We wanted to find the biaxial strain in the (0001) plane at which WN (WC type) had a maximum zone-centre phonon frequency without LO shift of 421 cm⁻¹, give or take 2 cm⁻¹. For that we ran PET-MAD-S 1.6 in UPET 0.3.1. Only the settings -1, 0, +1 and +2 % are admissible for the calculations.

Our first try was at 0 %, which came out at 443 cm⁻¹.

The value was above the target, but a single point did not show the direction, so we tried +2 % next and got 422 cm⁻¹. So we had hit the target within the tolerance and stopped.